Screening of gallium-doped crystals for substitution energy

Calculations with MACE-MPA-0 in MACE, made for one candidate at a time, are used to identify which of 12 gallium-doped crystals has a substitution energy of 2.980 eV, within 0.200 eV.

Earlier calculations give the change in volume per atom of each candidate, as listed below.

| candidate | crystal structure | defect | change in volume (%) |
|---|---|---|---|
| Si2GeSnC2 | P3m1 | Ga-doped, cell of 54 atoms | -0.99 |
| Ag3Au | Cu3Au type | Ga-doped, cell of 32 atoms | -0.17 |
| ZnCu2SiS4 | Pmn2_1 | Ga-doped, cell of 32 atoms | 1.13 |
| Si3N4 | P6_3/m | Ga-doped, cell of 28 atoms | 1.80 |
| ZnCdSeS | P3m1 | Ga-doped, cell of 32 atoms | -1.77 |
| Pd2Pt | P-3m1 | Ga-doped, cell of 27 atoms | -0.41 |
| SiO2 | P4_12_12 | Ga-doped, cell of 24 atoms | 3.90 |
| Sc2Al | P6_3/mmc | Ga-doped, cell of 36 atoms | -0.18 |
| MnS | R-3m | Ga-doped, cell of 28 atoms | 1.76 |
| La3Sn4 | Cmcm | Ga-doped, cell of 28 atoms | -0.91 |
| HfSi2SnO8 | I-4m2 | Ga-doped, cell of 36 atoms | 1.45 |
| Ti2Zn3Ge3 | C2/m | Ga-doped, cell of 24 atoms | 0.26 |

Earlier results for gallium-doped crystals show that those with a larger change in volume per atom mostly have a higher substitution energy, and this guides the choice.

As a starting point, Ga-doped MnS is calculated, giving a substitution energy of 0.283 eV.

The value is below the target. Moving to a larger change in volume per atom, the search turns to Ga-doped SiO2 (3.90 %), which gives 4.668 eV.

A smaller change in volume per atom is needed after this high result, and Ga-doped Si3N4, at 1.80 %, is calculated next, giving 3.080 eV.

In total three runs were needed to find the crystal that was looked for.